What we set out to find was the strain along [001] under uniaxial stress that brought the uniaxial stress of MgGeO3 (Pnma) to 4.26 GPa within 0.90 GPa, using PBEsol calculations in VASP 6.6.1. Only the settings -3, -1.5, +1.5 and +3 % are admissible for the calculations.

To begin with we ran at +3 %, and the result was 8.30 GPa. Since more stretching needs more tensile stress, and our value was too high, we went to +1.5 % next. It came out at 4.32 GPa. That fell inside the tolerance, and we were done after two runs.